**Search over strain along [110] under uniaxial stress for a prescribed density of ZnO (rock salt)**

Objective: find the strain along [110] under uniaxial stress at which the density of ZnO (rock salt) reaches 7.207 g/cm³ within 0.005 g/cm³. Each run is a PBEsol+D3 calculation in SIESTA 5.4.2. Runs are available only at the following settings: -1, 0, +1 and +2 %.

First run: setting -1 %, result 7.216 g/cm³. Because stretching a crystal usually lowers its density, and the value obtained so far is too high, the search moves to +1 %. This run gives 7.160 g/cm³. A setting between -1 % and +1 % is required, so the next run is at 0 %. The value obtained is 7.191 g/cm³. Result of the search: no suitable setting. The target value 7.207 g/cm³ lies between the results for the neighbouring settings -1 % and 0 %. Of these, -1 % is closer, at 7.216 g/cm³. Interpolating linearly between them places the target near -0.6 %.